Using MS2 in VASP, we work through 14 films with (11-20) faces, one at a time, in search of an electron affinity of 3.13 eV within 0.06 eV. The calculations start from crystal structures relaxed with PBEsol.

For each candidate, the band gap is already known from earlier calculations:

```
candidate          crystal structure             film  band gap (eV)
MgGeN2(11-20)                   P3m1            9.6 Å           0.98
AlIn2SbAs2(11-20)               P3m1            8.7 Å           1.15
BaTiSe3(11-20)                  P3m1            9.0 Å           0.99
LaYO3(11-20)                    P3m1            7.6 Å           3.09
NaSbTe2(11-20)                  R-3m           10.9 Å           0.59
Al2GaP2N(11-20)                 P3m1            3.6 Å           2.17
AlIn4AsP4(11-20)                 R3m            8.3 Å           1.50
SiGe(11-20)                     P3m1  7.9 Å, H-capped           1.59
AlGaInP3(11-20)                 P3m1            5.9 Å           0.75
AlGaPN(11-20)                   P3m1            5.2 Å           1.58
AlGaO3(11-20)                    R-3            9.8 Å           2.59
MgAlGaO4(11-20)                  R3m            7.9 Å           2.75
Al2SbAs(11-20)                  P3m1           10.4 Å           1.28
InAlSb2(11-20)                   R3m            9.0 Å           0.90
```

Earlier results for films with (11-20) faces show that those with a larger band gap mostly have a smaller electron affinity. This guides the choice of candidates. We calculate AlIn2SbAs2(11-20) first and obtain 3.96 eV. This is too high, so we turn to a crystal with a larger band gap: Al2GaP2N(11-20), with 2.17 eV, which gives 3.67 eV. The value exceeds the target, so we move to AlGaO3(11-20), whose band gap of 2.59 eV is larger. It gives 4.64 eV. For AlGaO3(11-20), the result departs from the target despite the rule of thumb. The band gap alone does not determine the outcome. To bring the result down, we take a crystal with a larger band gap, namely LaYO3(11-20) at 3.09 eV. Its result is 1.12 eV. A linear estimate from the last two results places the target near a band gap of 2.80 eV. The nearest remaining candidate is MgAlGaO4(11-20) (2.75 eV), which yields 3.14 eV. This crystal meets the target of 3.13 eV, and the search stops.